The mean nearest-neighbour distance is to be 2.9106 Å, within 0.0300 Å, for one of 12 crystals that contain magnesium. Candidates are calculated singly with revPBE+D3(BJ), using SIESTA.

For every candidate the mean atomic mass is known in advance:

| candidate | structure | mean atomic mass (u) |
|---|---|---|
| MgZnO2 | P-6m2 | 30.4 |
| Mg3CdS4 | P-43m | 39.2 |
| MgGeN2 | R3m | 31.2 |
| MgSnO2 | P2_1/m | 43.8 |
| MgCd2Te2Se | P3m1 | 97.2 |
| SrMgTeSe | R3m | 79.6 |
| CaMgTeSe | R3m | 67.7 |
| MgSe | rock salt | 51.6 |
| Mg4As2Te | P-6m2 | 53.5 |
| Mg2ZnO3 | P-3m1 | 27.0 |
| Mg3Se2S | I-4m2 | 43.8 |
| MgO | rock salt | 20.2 |

Earlier results for crystals that contain magnesium show that those with a higher mean atomic mass mostly have a larger mean nearest-neighbour distance. This guides the choice.

First, MgSe: 2.7183 Å. Too low. We therefore take CaMgTeSe, whose mean atomic mass is higher (67.7 u), and obtain 2.8624 Å. A straight line through the last two results puts the target at a mean atomic mass of about 73.1 u. Of those left, SrMgTeSe is nearest (79.6 u) and gives 2.9265 Å. This crystal therefore meets the requirement, which ends the search.